Search for the biaxial strain in the (111) plane that gives CaMgGe (half-Heusler) a target mean nearest-neighbour distance

At which biaxial strain in the (111) plane does CaMgGe (half-Heusler) have a mean nearest-neighbour distance of 2.840 Å? A deviation of up to 0.004 Å is accepted. The search uses PBEsol calculations run in GPAW 26.7.0. No runs can be made at settings other than -3, -2, -1 and 0 %.

The first setting is 0 %. It yields 2.911 Å.

The current value is too high. It is known that stretching a crystal usually moves its atoms apart. The next setting is chosen on that basis. The run uses −1 %. It gives 2.887 Å.

By a straight line through the last two points, the target lies near −3.0 %. −3 % is the nearest setting available. It yields 2.839 Å.

The target of 2.840 Å is met within the tolerance. The search stops here.